**Finding the biaxial strain in the (001) plane that gives Ni8Si7Ge (Cm) a chosen strain normal to the plane**

At which biaxial strain in the (001) plane does the strain normal to the plane of Ni8Si7Ge (Cm) reach 0.682 %, within 0.200 %? We answer this with PBEsol calculations in the unnamed plane-wave code. The setting must come from the list -1.6, -0.8, +0.8 and +1.6 %, as these are the only values at which a run is possible.

The search opens with a run at -1.6 %. It yields 1.568 %. The value so far is too high. Since a crystal that is stretched in a plane usually gets thinner across it, the next run moves to +0.8 %, which gives -0.775 %.

The last two runs, joined by a straight line, point to roughly -0.69 %. We choose -0.8 %, the nearest available setting, and find 0.786 %. With this value inside the tolerance, the search stops. It takes three runs in all.